Using Stillinger-Weber in LAMMPS 22 Jul 2025, we calculate the volume per atom of ZnS (P6_3mc) at several settings of the biaxial strain in the (0001) plane, looking for the one that gives 19.114 Å³ within 0.030 Å³. Runs are available at -4.5, -3, -1.5 and 0 % and at no other settings.

Starting at 0 %, the calculation returns 19.749 Å³.
A value that is too high can be corrected with some basic physics: stretching a crystal usually gives it more volume. So we move to -1.5 %. This gives 19.512 Å³.
Drawing a straight line through the last two results, we expect the target near -4.0 %. We run at -4.5 %, the closest setting we can use, and get 19.130 Å³.
We are now close enough to the target of 19.114 Å³, and the search is complete after three runs.

The runs described so far are summarised below, in the order in which they were done.

| strain (%) | volume per atom (Å³) |
|---|---|
| 0 | 19.749 |
| -1.5 | 19.512 |
| -4.5 | 19.130 |